To find a band gap of 4.67 eV within 0.20 eV among 11 crystals of four elements, the candidates are calculated one by one with PBEsol in GPAW 26.7.0. The table below lists the formation energy of every candidate, taken from earlier calculations.

| candidate | structure | formation energy (eV/atom) |
|---|---|---|
| LuCuIN | P3m1 | -0.85 |
| Cd2HgTe2Se | P3m1 | -0.35 |
| Cs2GaInSe4 | I-42m | -0.91 |
| K4TaInCl12 | R-3m | -1.66 |
| ZrHfTi2O8 | Cmm2 | -3.27 |
| Ca2CuCl2O2 | I4/mmm | -2.11 |
| MgCdHgS3 | P3m1 | -0.76 |
| ScInB2O6 | R-3 | -2.60 |
| ZrHfSiO6 | P222_1 | -3.04 |
| TaNbCo3Ru3 | P-4m2 | -0.19 |
| Sr2AgPtAs2 | P-6m2 | -0.88 |

Within crystals of four elements, earlier results link a higher formation energy to a smaller value of band gap in most cases. The candidates are chosen accordingly.

The first candidate is Cs2GaInSe4, with a band gap of 1.88 eV. To raise the value, the next candidate is ZrHfSiO6, with a lower formation energy of -3.04 eV/atom. Its result is 4.73 eV. This is the crystal that was looked for, and the search ends.